Using Quantum ESPRESSO 7.5 and rev-vdW-DF2, we look for the biaxial strain in the (0001) plane at which the calculated mean nearest-neighbour distance of WTeS (R3m) equals 2.5283 Å, allowing a deviation of 0.0005 Å. The calculations in this exercise can only be run at the following settings: -1.5, -1, -0.5 and 0 %.

We begin with a run at 0 %, which gives 2.5344 Å.

Our current result is too high, and we know that stretching a crystal usually moves its atoms apart. This tells us which side of the range to search, and the next run, with -1 %, gives 2.5280 Å. That is close enough to the target of 2.5283 Å, and the search stops after two runs.